Objective: find the biaxial strain in the (0001) plane at which the mean nearest-neighbour distance of NbFe2 (P6_3/mmc) reaches 2.543 Å, within 0.001 Å. Method: MEAM calculations in LAMMPS 22 Jul 2025. The set of permitted settings is -1, 0, +1 and +2 %. Runs outside this set are not possible.

A first calculation at 0 % returns 2.552 Å. The current value is too high. Since stretching a crystal usually moves its atoms apart, the next run uses -1 %. It gives 2.543 Å. This satisfies the tolerance, so no further runs are needed. Total: two runs.